The aim was to find which of 10 crystals of space group Im-3 had a formation energy of −0.2107 eV/atom, within 0.0400 eV/atom. The formation energy was calculated for one candidate at a time with PBE in Quantum ESPRESSO 7.5.

For reference, the candidates' mean nearest-neighbour distances from earlier calculations were as follows.

```
candidate    mean nearest-neighbour distance (Å)
LaFe4Sb12                                   2.61
Al12W                                       2.74
Al12Mo                                      2.73
CaCu3Ru4O12                                 1.98
SrCu3Ru4O12                                 1.99
TaAl12                                      2.78
LaFe4P12                                    2.30
LaFe4As12                                   2.41
BaCu3Ru4O12                                 2.00
NbAl12                                      2.77
```

The choice of candidates followed a trend seen in earlier results for crystals of space group Im-3: where the mean nearest-neighbour distance was larger, the formation energy was mostly higher as well.

Candidate 1, Al12W, gave a formation energy of −0.0830 eV/atom. Above target, so the search moved to a smaller mean nearest-neighbour distance: LaFe4Sb12 (2.61 Å) gave −0.2007 eV/atom. This crystal met the target, so the search stopped here.